Calculations with PET-OMat-S (UPET) were run on one candidate after the other to find which of 11 crystals of two elements has an estimated Vickers hardness of 8.8 GPa, with a tolerance of 0.1 GPa.

The mean nearest-neighbour distance of each candidate, known from earlier calculations, is listed in the following table.

| candidate | mean nearest-neighbour distance (Å) |
|---|---|
| Si7C (P-4m2) | 2.2256 |
| SiGe9 (Imm2) | 2.4677 |
| Si5Ge7 (P3m1) | 2.4201 |
| Si5Ge7 (C2) | 2.4322 |
| Si5Sn3 (Pmm2) | 2.4915 |
| Si9Sn (Imm2) | 2.3833 |
| Si9Ge (R3m) | 2.3697 |
| Si7Sn3 (R3m) | 2.4620 |
| Sn3N4 (P31c) | 2.0487 |
| AlP (wurtzite) | 2.3827 |
| Si3C5 (P-43m) | 1.7431 |

In earlier results for crystals of two elements, a larger mean nearest-neighbour distance usually came with a lower estimated Vickers hardness. Candidates were selected with this in mind.

Calculation starts with Si7Sn3, which gives 6.2 GPa.

Since the value is below the target, the next choice is AlP, whose mean nearest-neighbour distance is smaller at 2.3827 Å. The result is 7.0 GPa.

Next, Si7C is chosen, since its mean nearest-neighbour distance of 2.2256 Å lies nearest to 2.2043 Å, where a straight line through the last two results meets the target. It gives 9.8 GPa.

Joining the last two results by a straight line gives an estimated mean nearest-neighbour distance of about 2.2817 Å, and Si9Ge, with 2.3697 Å, is the closest candidate left. Its result is 8.9 GPa.

Hence this crystal is the one being looked for, and no further candidates need to be examined.